## Dependence of the mean nearest-neighbour distance of InP (zinc blende) on the shear strain between [001] and [110]

The question here is which shear strain between [001] and [110] gives InP (zinc blende) a mean nearest-neighbour distance of 2.5146 Å, within 0.0009 Å. It is answered by a series of HSEsol calculations in the unnamed code. Calculations are available only at the settings 0, +1.8, +3.6 and +5.4 %.

A first calculation at 0 % gives a value of 2.5332 Å. First run: extreme setting, value too high. Only the settings on one side remain, so +1.8 % comes next. Result: 2.5265 Å. The last two results, joined by a straight line, point to about +5.0 %. Since the nearest available setting is +5.4 %, the next run is made there. It gives 2.5143 Å. Since this value is within the tolerance of the target value, no further runs are needed.

All of the runs described so far are collected in the following table in the order in which they were made.

| strain (%) | mean nearest-neighbour distance (Å) |
|---|---|
| 0 | 2.5332 |
| 1.8 | 2.5265 |
| 5.4 | 2.5143 |